Search over biaxial strain in its plane for a target mean nearest-neighbour distance in GeSnBi4Se8 (single layer)

The objective was a mean nearest-neighbour distance of 2.8399 Å (tolerance 0.0006 Å) for GeSnBi4Se8 (single layer), adjusted through the biaxial strain in its plane. Runs were done in UPET 0.3.1 with PET-OMat-S+D3(BJ). The calculations could be set up at 0, +0.5, +1 and +2 % and at no other settings.

A first calculation at 0 % returned 2.8280 Å. It was known that stretching a crystal usually moves its atoms apart. As the current value was too low, the search moved to +0.5 %, which gave 2.8311 Å. A straight-line estimate through the last two results gave roughly +1.92 %. Rounded to the nearest available setting, +2 %, this yielded 2.8402 Å. This satisfied the target value, 2.8399 Å, within the tolerance. The search was stopped after three runs.

The runs described above are listed below in the order in which they were carried out.

| strain (%) | mean nearest-neighbour distance (Å) |
|---|---|
| 0 | 2.8280 |
| 0.5 | 2.8311 |
| 2 | 2.8402 |